### Finding the strain along [1-100] under uniaxial stress that gives AlN (wurtzite) a chosen phonon-limited hole mobility at 300 K across the stress

The task is to find the strain along [1-100] under uniaxial stress at which AlN (wurtzite) has a phonon-limited hole mobility at 300 K across the stress of 80.58 cm²/(V s). A result within 0.70 cm²/(V s) counts. We use PBEsol in Quantum ESPRESSO. For the mobility, the bands were fitted to HSE06 in VASP, and the electron–phonon couplings come from a GGA in Quantum ESPRESSO. The answer must come from the settings we can actually run. Those are -1.2, 0, +1.2 and +2.4 %, and only those.

We begin with a run at 0 %. It returns 89.94 cm²/(V s). The result lies above the target. One run gives no direction, so we test −1.2 %. That gives 81.04 cm²/(V s). That meets the tolerance. No further runs are needed.